**Finding the pressure that gives AlGaCO (R3m) a chosen lattice parameter a**

The lattice parameter a of AlGaCO (R3m) is to reach 3.1769 Å within 0.0070 Å. The pressure needed is found by calculations with PBEsol in VASP. Of all settings, only 0, 5, 10 and 20 GPa can be used for runs.

Starting at 0 GPa, the result is 3.2428 Å. The result is too high, and pressure usually shortens the lattice parameters. The search therefore continues with 5 GPa, giving 3.2200 Å. The last two runs, joined by a straight line, put the target near 14.5 GPa. At 10 GPa, the closest setting available: 3.1991 Å. A straight line through the last two runs reaches the target at about 15.3 GPa. The nearest available setting, 20 GPa, gives 3.1646 Å. No setting meets the target of 3.1769 Å. The neighbouring settings 10 GPa and 20 GPa bracket it, but neither is within tolerance. Closest is 20 GPa with 3.1646 Å. A linear interpolation reaches the target at about 16.4 GPa.